For Cu3Ag3Sn2 (Pmm2), the pressure is sought at which the lattice parameter a equals 4.47 Å within 0.01 Å. The search uses AM05 as implemented in SIESTA 5.4.2. The set of permitted settings is limited to 0, 2.5, 5 and 10 GPa, and any run must use one of these.

The first run, at 10 GPa, gives 4.42 Å. The value so far is too low. Since pressure usually shortens the lattice parameters, the next setting lies on the side this indicates, and 5 GPa gives 4.46 Å. This falls within tolerance, so the search is complete after two runs.